To find the pressure at which the volume per atom of Y2CdS4 (spinel) comes to 24.740 Å³ (within 0.030 Å³), I did a series of MACE-MPA-0+D3(BJ) calculations with MACE 0.3.16. Runs are possible at 0, 0.5, 1 and 1.5 GPa and at no setting in between.

First I tried 0 GPa and got 25.116 Å³. With the current value too high, and given that pressure lowers the volume per atom, the sensible next step was 0.5 GPa. It produced 24.919 Å³. Drawing a straight line through the last two results puts the target near 0.95 GPa, so I went to the closest setting, 1 GPa, and got 24.729 Å³. That was close enough, so the search ended after three runs.